## Looking through crystals of space group P4/mmm for a target mean nearest-neighbour distance

We look for a crystal among 12 crystals of space group P4/mmm whose mean nearest-neighbour distance is 2.81 Å, within 0.03 Å. The mean nearest-neighbour distance is calculated with PBEsol, using VASP 6.6.1, for one candidate after the other.

We already have the mean atomic mass for all candidates, as listed below.

\begin{tabular}{lr}
\hline
candidate & mean atomic mass (u) \\
\hline
AgPt & 151.48 \\
ZnSiAs2 & 60.83 \\
KLaHf2S6 & 72.73 \\
Fe6CoNi5 & 57.29 \\
BaMg2Pb & 98.28 \\
InCu & 89.18 \\
MgAg5P & 84.95 \\
MnFe6Co & 56.12 \\
Al2Mo & 49.97 \\
SiSnSb2 & 97.58 \\
HfTaO4 & 70.57 \\
Ho2ZnPd & 125.42 \\
\hline
\end{tabular}

For crystals of space group P4/mmm, a higher mean atomic mass has mostly gone together with a larger mean nearest-neighbour distance in earlier results, and this helps us decide which candidate to try.

The first candidate is MnFe6Co, with a mean nearest-neighbour distance of 2.41 Å.

Too low. The next choice is SiSnSb2, with a higher mean atomic mass of 97.58 u, and it yields 3.05 Å.

The linear estimate from the last two results is a mean atomic mass of about 82.03 u. The closest remaining candidate is MgAg5P, with 84.95 u, and it yields 2.66 Å.

From a linear estimate, a mean atomic mass of about 89.81 u should hit the target. Of the remaining crystals, InCu is closest at 89.18 u, and its result is 2.81 Å.

Since this is close enough to 2.81 Å, we have found the crystal and stop here after four runs.